Here the question is which of 15 crystals of three elements reaches a minimum direct gap of 2.737 eV within 0.090 eV, answered by calculating one candidate at a time with LDA in FLEUR MaX-R8.1. All crystal structures were relaxed beforehand with PBEsol.

The table that follows gives the mean atomic mass of each candidate, known in advance.

```
candidate              mean atomic mass (u)
AlIn2P3 (P3m1)                           58
MgCd3Te4 (P-43m)                        109
GaInO3 (P6_3/mmc)                        47
GeSn3O8 (C2/m)                           46
YGaN2 (P-4m2)                            47
MgGeN2 (R-3m)                            31
SrCaO2 (P4/mmm)                          40
Ga2InP3 (I-4m2)                          58
GaAl3N4 (C2/m)                           26
Zn3BeS4 (P3m1)                           42
Sc2Sn2O7 (Fd-3m)                         40
LiZnSb (half-Heusler)                    65
CuScO2 (R-3m)                            35
Li8SnO6 (R-3)                            18
NaRhO2 (R-3m)                            39
```

Since, for crystals of three elements, a higher mean atomic mass has mostly been found together with a smaller minimum direct gap, this trend served as a guide for the choice.

First in line is AlIn2P3, yielding 1.044 eV. Below target. Next is GaAl3N4, chosen for its lower mean atomic mass (26 u), with the result 2.775 eV. This matches 2.737 eV within the tolerance, and the search ends with this crystal.